Calculations with PBEsol in the unnamed code are used to search 14 crystals that contain niobium. The target is a mean nearest-neighbour distance of 1.892 Å, with a tolerance of 0.030 Å. One candidate is calculated at a time. Each candidate is listed with its mean atomic mass, which is known beforehand.

| candidate | structure | mean atomic mass (u) |
|---|---|---|
| Nb2InC | P6_3/mmc | 78.16 |
| Ta2Nb2CN3 | P3m1 | 75.22 |
| Ba2LaNbO6 | C2/m | 60.25 |
| Nb2ZnCdO7 | Imma | 43.24 |
| NbCoRu | Imma | 84.30 |
| Nb5Cr4W | P4/mmm | 85.64 |
| ScNbSn2O6 | P4/mmm | 47.13 |
| K2NbBiO6 | Pmm2 | 47.61 |
| TaNbSb2 | Imm2 | 129.34 |
| BaCa3Nb2Al2O12 | I4mm | 34.47 |
| NbAlO4 | Pnc2 | 30.65 |
| TaNb2W | Heusler | 137.65 |
| NaLiNb2O6 | R3 | 31.17 |
| Nb4Al3 | P6/mmm | 64.65 |

We draw on earlier results for crystals that contain niobium. In these, a higher mean atomic mass usually comes with a larger mean nearest-neighbour distance. The search is guided accordingly.

We begin with TaNbSb2. The result is 2.772 Å.

Too high. We move to a lower mean atomic mass and select BaCa3Nb2Al2O12, with 34.47 u. There the value is 2.053 Å.

The result lies above the target. We therefore turn to a crystal with a lower mean atomic mass: NbAlO4, at 30.65 u. Its value is 1.885 Å.

With this result the target is met. The search ends here.